## Crystals of four elements: selection by minimum direct gap

The search covers 13 crystals of four elements and seeks a minimum direct gap of 7.143 eV, within 0.200 eV. Each step is one PBE0@PBE calculation in GPAW. All calculations use structures relaxed earlier with PBEsol.

Known beforehand is the mean atomic mass of every candidate:

| candidate | structure | mean atomic mass (u) |
|---|---|---|
| K2CaC2O6 | R-3m | 22 |
| Zr2SiPbO8 | I-4m2 | 45 |
| Li5AgSO2 | P4/mmm | 23 |
| Cd6TeSe2S3 | Cm | 88 |
| Si2SnCO8 | P3m1 | 26 |
| Sr3Hf2SnO9 | P-3m1 | 59 |
| MgZn6CdO8 | Cm | 41 |
| Zn5HgTe5S | Cm | 100 |
| Al2GaAs2P | Imm2 | 51 |
| Ba2Zr6BCl17 | I4/m | 55 |
| Mg2GeSnO6 | R3 | 34 |
| AlInB2N4 | P3m1 | 27 |
| LiGaSiO4 | C2/m | 24 |

The choice uses a trend from earlier results for crystals of four elements: where the mean atomic mass is higher, the minimum direct gap is mostly smaller.

First candidate: Zr2SiPbO8, with 4.719 eV.

Too low, so next a crystal with a lower mean atomic mass: Li5AgSO2, at 23 u. It gives 4.321 eV.

Li5AgSO2 moved the result away from the target, against the rule of thumb. So mean atomic mass is not all that counts. The search continues. Since the value is too low, the next candidate has a lower mean atomic mass: K2CaC2O6, with 22 u. Result: 7.296 eV.

That is the crystal we were looking for, found after three runs.